PBE+D3(BJ) calculations in GPAW, one candidate at a time, are used to find which of 13 sheets that contain indium has an interlayer binding energy of 0.39 J/m² to within 0.01 J/m². The table lists the layer spacing of each candidate, taken from earlier calculations.

```
candidate                           form  layer spacing (Å)
AlInO3             turned 180°, O over O             7.9838
InPN2              turned 180°, N over N             7.1274
YInCl2            turned 180°, Cl over Y             9.0024
GaInTeSe   turned 180°, Te over a hollow             8.2386
In2S3              turned 180°, S over S             9.6396
In2TeSe          turned 180°, Se over Te             9.3431
GaInS2         parallel, S over a hollow             7.9034
In2Te3           turned 180°, Te over Te            10.9021
GaInSeS           turned 180°, S over Se             8.7140
ScInTe2S             parallel, S over Te            10.1988
AlInCdS4           turned 180°, S over S            13.2269
In2SeS            turned 180°, S over In             8.2612
InSe       turned 180°, Se over a hollow             8.2543
```

Earlier results for sheets that contain indium show that those with a larger layer spacing mostly have a lower interlayer binding energy. This guides the choice of the next candidate. The first candidate is GaInS2. Its interlayer binding energy comes out as 0.29 J/m². Below target. Next is InPN2, with a smaller layer spacing of 7.1274 Å: 0.39 J/m². This crystal is the one that was looked for, and the search ends.